At which share of In replaced by Al does the Debye temperature of In2AsP (Cm) reach 403.34 K, within 8.00 K? We answer this with calculations using PET-OMat-S in UPET. We can only run the calculations at the following settings: 16.7, 66.7, 83.3 and 100 %. Values in between are not available.

The first run, at 66.7 %, gives 358.04 K.

Too low. To see which way the value moves, we need a second run, this time at 83.3 %. It gives 398.04 K.

This falls within the tolerance, so the search is finished.